Which of 14 crystals that contain potassium has a band gap of 0.943 eV, within 0.100 eV? The band gap is calculated with r2SCAN in GPAW, one candidate at a time. Earlier calculations provide the formation energy of every candidate, listed below.

<table>
<tr><th>candidate</th><th>structure</th><th>formation energy (eV/atom)</th></tr>
<tr><td>KInTe2</td><td>I4/mcm</td><td>−0.89</td></tr>
<tr><td>KNbO3</td><td>Amm2</td><td>−2.81</td></tr>
<tr><td>KYHf2O6</td><td>P4/mmm</td><td>−3.43</td></tr>
<tr><td>CsKGeH6O6</td><td>R3</td><td>−1.40</td></tr>
<tr><td>K2PbBr6</td><td>P4/mnc</td><td>−1.36</td></tr>
<tr><td>K2Au3</td><td>Immm</td><td>−0.38</td></tr>
<tr><td>K4ZnP2</td><td>C222_1</td><td>−0.52</td></tr>
<tr><td>KICl2</td><td>R-3m</td><td>−1.25</td></tr>
<tr><td>KZn2</td><td>cubic Laves</td><td>0.16</td></tr>
<tr><td>K3AuGe4</td><td>Pmmn</td><td>−0.31</td></tr>
<tr><td>K2Pb3Bi</td><td>R-3m</td><td>−0.32</td></tr>
<tr><td>K5NaS3</td><td>P-62m</td><td>−1.10</td></tr>
<tr><td>KCu4Se3</td><td>P4/mmm</td><td>−0.45</td></tr>
<tr><td>K4ZnP2</td><td>R-3m</td><td>−0.53</td></tr>
</table>

Among crystals that contain potassium, those with a higher formation energy have mostly had a smaller band gap in earlier results, and the choice of candidates follows this.

1. The first candidate is K4ZnP2 (C222_1), with a band gap of 1.602 eV.
2. Too high. Next is KZn2, whose formation energy is higher at 0.16 eV/atom, giving 0.000 eV.
3. A linear estimate from the last two results places the target near a formation energy of −0.24 eV/atom. The closest remaining candidate is K3AuGe4, at −0.31 eV/atom, giving 0.971 eV.

The value falls inside the tolerance, so the search stops with this crystal.